# Share of Cl replaced by I and the lattice parameter a of CoCl2 (single layer)

The task is to find the share of Cl replaced by I at which CoCl2 (single layer) has a lattice parameter a of 3.652 Å, to within 0.030 Å. Calculations with PBE, run in SIESTA 5.4.2, are used for this. The admissible settings are 0, 25, 75 and 100 %, and no values between them are computed.

A first calculation at 100 % gives 4.023 Å. An extreme setting was used first, and the value it produced is above the target. Because no setting lies further out, the search proceeds inward to 25 %, which gives 3.667 Å. This is within the tolerance, so the search ends.